# Finding the right share of Na replaced by Li for the mean nearest-neighbour distance of NaYS2 (R-3m)

We looked for the share of Na replaced by Li that brings the mean nearest-neighbour distance of NaYS2 (R-3m) to 2.690 Å, with a tolerance of 0.004 Å, using PET-OMAD-S in UPET. Our choice was restricted to the settings we could actually run, which were 0, 33.3, 66.7 and 100 %.

We started at 33.3 % and got 2.737 Å. Since this is too high and we do not yet know which way the value changes, we also ran 66.7 %, which gives 2.702 Å.

The direction was right but the step too short. At 100 %, further along, the result is 2.692 Å. This meets the target of 2.690 Å within the tolerance, which ends the search.